Finding the share of Br replaced by Cl that gives a target volume per atom for Cs2GeSnBr6 (P4/mmm)

Question: at what share of Br replaced by Cl does the volume per atom of Cs2GeSnBr6 (P4/mmm) reach 30.85 Å³, within 0.20 Å³? I answered this with PBEsol calculations in GPAW 26.7.0. There are no runs outside 0, 33.3, 50, 83.3 and 100 %, so intermediate settings cannot be checked.

Starting at 83.3 % gives 31.51 Å³. The value is above target. To find the direction, a second run at 33.3 % gives 34.06 Å³. Fitting a line through the last two results puts the target near 96 %. I ran the nearest setting, 100 %: 30.83 Å³. The target was 30.85 Å³, and this result is within the tolerance, which ends the search.